Using PBEsol in GPAW 26.7.0, we will calculate the effective electron mass of 13 crystals that contain cadmium one by one until we find one at 0.061 mₑ, allowing a deviation of 0.010 mₑ. Since the band gap of each candidate was calculated earlier, we can list it right away:

```
candidate           band gap (eV)
CdZnS2 (Pm)                   1.2
CsYCdSe3 (Cmcm)               2.1
Mg2ZnCdO4 (Pm)                1.4
KLiCdTe2 (I-4m2)              1.4
Na3Li3CdBr8 (C2/m)            3.3
Cd3TeSeS (Pmm2)               0.4
ZnCdTeSe (P-4m2)              0.6
Na2CdSiS4 (I-42m)             1.8
Lu2CdSe4 (spinel)             0.5
CdPtH6 (R-3)                  0.8
HfTiCd2O6 (R3)                2.5
MgZn4CdO6 (C2)                0.7
MgCd3SeS3 (P3m1)              1.0
```

Since earlier results for crystals that contain cadmium show that a larger band gap mostly comes with a larger effective electron mass, the band gap gives us a hint about where to look.

1. First on the list is MgCd3SeS3, which gives an effective electron mass of 0.137 mₑ.
2. Because the result is too high, we choose Lu2CdSe4, whose band gap of 0.5 eV is smaller. Its result is 0.129 mₑ.
3. That is too high, so next is a crystal with a smaller band gap: Cd3TeSeS, at 0.4 eV. It gives 0.058 mₑ.

That value is close enough to the target of 0.061 mₑ, and this crystal is the one the search was after. It took three runs.